**Which of the crystals of four elements has the longitudinal speed of sound we want**

Let's search 9 crystals of four elements for one whose longitudinal speed of sound comes to 5.796 km/s, within 0.100 km/s, calculating one candidate at a time with MACE-MPA-0 in MACE.

Earlier calculations have the volume per atom for all the candidates, listed below.

| candidate | structure | volume per atom (Å³) |
|---|---|---|
| MgCr4CdSe8 | F-43m | 22.74 |
| La4TeS3O4 | Cm | 20.61 |
| In3SbAsP | Cm | 30.39 |
| AlGa3In4N8 | P-4 | 13.54 |
| Na2NbBiO6 | R-3 | 13.09 |
| ZrTaAlC | P3m1 | 15.66 |
| Ti2SnPbO6 | P4mm | 14.56 |
| HfTi2NbO8 | Imm2 | 11.72 |
| TiNbMoSi6 | P2 | 14.08 |

Earlier results for crystals of four elements show that those with a larger volume per atom mostly have a lower longitudinal speed of sound, so we use that to choose.

1. First up is TiNbMoSi6, at 8.808 km/s.
2. The result exceeds the target, and the search turns to a larger volume per atom. The choice is MgCr4CdSe8, at 22.74 Å³, which yields 4.275 km/s.
3. From a straight line through the last two results, we'd want a volume per atom around 19.83 Å³. That points to La4TeS3O4 (20.61 Å³), with a result of 4.833 km/s.
4. A linear estimate from the last two results suggests a volume per atom of roughly 16.93 Å³. The nearest remaining candidate is ZrTaAlC, with 15.66 Å³, and it gives 5.756 km/s.

That matches 5.796 km/s, so the search ends here after four runs.